The task is to find the biaxial strain in the (001) plane at which GaN (zinc blende) has a minimum direct gap of 1.57 eV, within 0.02 eV. I use PBEsol in the unnamed plane-wave code for the calculations. I can only run the calculations at -2.4, -1.2, 0, +1.2 and +2.4 %, so the answer must be picked from these settings.

I start at -2.4 % and get 1.76 eV. Too high on the first run, at a setting that cannot be pushed further: so the remaining candidates all lie on one side. The next run uses 0 % and gives 1.70 eV.

Still not far enough, although the direction is right. The run at +1.2 % gives 1.56 eV. That is within the tolerance, which ends the search.